**Data on ZnTe (zinc blende): biaxial strain in the (001) plane and the resulting minimum direct gap**

At which biaxial strain in the (001) plane does the minimum direct gap of ZnTe (zinc blende) come to 1.09 eV, within 0.01 eV? Calculations with PBE+D3(BJ) in CP2K are used to answer this. Calculations are available only at the following settings: 0, +0.8, +1.6 and +2.4 %.

Starting at 0 %, the result is 1.31 eV. The search proceeds to +1.6 % and obtains 1.16 eV. This follows from the first run, made at the edge of the range, having returned too high a value, which left only one side to explore. The last two runs, joined by a straight line, point to about +2.35 %. The nearest setting that can be used is +2.4 %, giving 1.09 eV. That is close enough to 1.09 eV, and no further runs are made. In total three runs were needed.